For Al2Cu (I4/mmm), the pressure that gives a lattice parameter c of 10.9384 Å within 0.0200 Å is determined with PBEsol, using Quantum ESPRESSO. No settings other than 0, 3, 6, 9 and 12 GPa can be used for runs.

A first run is made at 3 GPa and gives 11.1017 Å. The value obtained so far is too high. Since pressure usually shortens the lattice parameters, 6 GPa was run next, and 11.0137 Å was obtained. A linear estimate from the last two runs places the target at about 8.6 GPa. The run is made at 9 GPa, the nearest available setting, and gives 10.9284 Å. The tolerance is met, and the search is concluded after three runs.